Search over strain along [100] under uniaxial stress for a given density of TaGe2 (I4/mmm)

The aim of this series of runs is to find the strain along [100] under uniaxial stress at which the density of TaGe2 (I4/mmm) reaches 10.87 g/cm³, within 0.01 g/cm³. Each run is a PET-OMat-S calculation in UPET. Runs can be carried out at 0, +1, +2 and +3 % and at no other settings.

Starting at 0 %, the value obtained is 10.93 g/cm³. The result up to here was too high. Given that stretching a crystal usually lowers its density, the appropriate next setting was +2 %, and it gave 10.87 g/cm³. This meets the target of 10.87 g/cm³ within the tolerance, and the search stopped after two runs in total.